## Identifying a crystal with a target formation energy among crystals of space group P2_1/m

Which of 9 crystals of space group P2_1/m has a formation energy of −1.705 eV/atom, within 0.060 eV/atom? We calculated the formation energy with PBE+U in VASP, one candidate at a time.

For all candidates, the mean atomic mass is known in advance, as listed below.

```
candidate   mean atomic mass (u)
TlNiO2F2                    55.5
CaTi2CrO7                   27.3
MnNiP2O8                    25.3
V2CoPb2O8                   54.1
SrVF7                       30.2
Ni2AsP2O10                  27.6
CaVF7                       24.9
BaVF7                       35.7
Mg2VCoO6                    25.4
```

Earlier results for crystals of space group P2_1/m show that those with a higher mean atomic mass mostly have a higher formation energy. This trend was used to guide the choice among the candidates.

The search started with CaTi2CrO7, whose formation energy comes out as −3.098 eV/atom. The value lies below the target. The next candidate, V2CoPb2O8, has a higher mean atomic mass of 54.1 u and gives −1.970 eV/atom. As the result falls short of the target, we turned to a crystal with a higher mean atomic mass, namely TlNiO2F2 (55.5 u), which yields −1.432 eV/atom. The search concluded without a match. On the basis of the results obtained and the rule that guided the selection, the desired crystal should have a mean atomic mass between 54.1 u and 55.5 u, but none of the untried candidates falls within this interval. The closest result was that of V2CoPb2O8, at −1.970 eV/atom.